There are 8 candidates, all films with (11-20) faces that contain germanium. The goal is an ionisation energy of 5.7 eV, with a tolerance of 0.1 eV. Calculations use r2SCAN in GPAW, one crystal at a time. All crystal structures come from an earlier relaxation with PBE.

The band gap of every candidate is known from earlier calculations. It is listed below.

```
candidate,crystal structure,film,band gap (eV)
Ge(11-20),R-3,"7.5 Å, H-capped",1.2
GeTe(11-20),R3m,4.2 Å,0.6
CdGe2Te3(11-20),–,"13 Å, Cd at the surface",0.6
BeGeAsP(11-20),R3m,9.5 Å,0.2
SiGe(11-20),wurtzite,"3.9 Å, H-capped",3.3
Ge2SnTe3(11-20),–,"13 Å, Sn at the surface",0.3
SiGe3(11-20),P3m1,"4.0 Å, H-capped",2.9
Ge2PbTe3(11-20),–,"13 Å, Pb at the surface",0.7
```

For films with (11-20) faces that contain germanium, band gap and ionisation energy tend to rise together. Earlier results show a larger band gap mostly paired with a higher ionisation energy. This steers the choice.

The opening candidate, Ge2SnTe3(11-20), yields 4.2 eV.

The result falls short of the target. So the search moves to a larger band gap, picking SiGe3(11-20) (2.9 eV). The result is 5.6 eV.

This is the crystal sought. The search ends after two runs.